The aim is to find the strain along [11-20] under uniaxial stress at which the band gap of AlGa2N3 (P3m1) reaches 2.269 eV, to within 0.006 eV. The band gap is calculated with PBEsol in VASP 6.6.1. Calculations are available only at the following settings: -3, -2, -1 and 0 %.

The first run, at 0 %, gives 2.342 eV.

The search proceeds to -2 % and obtains 2.269 eV. This follows from the first run, made at the edge of the range, having returned too high a value, which left only one side to explore. This is within the tolerance, and the search ends after two runs.